Suppose we need the in-plane stress of NbW3C2N2 (Pmm2) to be -8.306 GPa, within 2.000 GPa. We find the biaxial strain in the (001) plane that achieves this by calculating with r2SCAN in VASP 6.6.1 at one setting after another. The available settings are -2, -1, +1 and +2 %. Any answer therefore has to be one of these values.

To start, we try +1 %, which gives 8.412 GPa. The result so far is too high. Since more stretching needs more tensile stress, the next setting should lie on the side that corrects this, so we ran -2 %, which gave -18.940 GPa. The last two runs define a straight line, and it meets the target at about -0.8 %. Since -1 % is the nearest setting we can use, we run there and find -9.108 GPa. This meets the target within the tolerance, and the search stops here. All together, three runs were made.

Here are the same runs again as a table, in the order in which they were made.

| strain (%) | in-plane stress (GPa) |
|---|---|
| 1 | 8.412 |
| -2 | -18.940 |
| -1 | -9.108 |